From a set of 11 crystals that contain germanium, a crystal with a longitudinal speed of sound of 4.8 km/s (tolerance 0.1 km/s) is sought. The calculations are carried out with PBEsol in VASP 6.6.1, for one candidate at a time. The table below shows the volume per atom of each candidate, as obtained in earlier calculations.

| candidate | volume per atom (Å³) |
|---|---|
| La2SiGe (Amm2) | 25.3 |
| Ba2SrAl3Ge3H3 (R3) | 20.0 |
| GeSnS4 (P222_1) | 25.4 |
| BaAlGe (I4_1md) | 27.1 |
| CdGeO3 (R-3) | 11.4 |
| ZnGeN2 (R-3m) | 9.5 |
| MoSiGe (I4mm) | 14.1 |
| GeSn5N8 (F-43m) | 12.7 |
| Ge2N2O (Cmc2_1) | 13.8 |
| Si5Ge2C (P-42m) | 17.7 |
| Si3Ge2SnN8 (Pm) | 11.9 |

For crystals that contain germanium, previous results show a tendency for the longitudinal speed of sound to be lower where the volume per atom is larger. This is used to guide the search.

1. The initial calculation, for Si5Ge2C, returns 7.4 km/s.
2. With the value too high, GeSnS4 is chosen next for its larger volume per atom of 25.4 Å³. The calculation returns 3.0 km/s.
3. Too low. The search turns to Ba2SrAl3Ge3H3, whose volume per atom of 20.0 Å³ is smaller, and finds 4.8 km/s.

This crystal therefore meets the target of 4.8 km/s within the tolerance and is the one sought.